We used VASP 6.6.1 with AM05 to work out which pressure gave Al4C3 (R-3m) a lattice parameter a of 3.29 Å, allowing 0.01 Å either way. Only the settings 0, 4, 8, 12 and 16 GPa are admissible for the calculations.

Our first try was at 0 GPa, which came out at 3.34 Å.

Since pressure usually shortens the lattice parameters, and our value was too high, we went to 8 GPa next. It came out at 3.29 Å. This was close enough to 3.29 Å, so no further runs were needed.